At what pressure does the lattice parameter a of Hf (hcp) come to 3.1401 Å, within 0.0030 Å? I answered this with PBEsol calculations in VASP. Because the available runs cover just 0, 1.5, 3, 4.5 and 6 GPa, the question can only be answered to the resolution of these settings.

The first run, at 0 GPa, gives 3.1564 Å.

It is known that pressure usually shortens the lattice parameters. As the result up to this point was too high, this pointed towards 1.5 GPa, which gave 3.1420 Å.

This lies close enough to the target of 3.1401 Å, and the search was therefore stopped after two runs.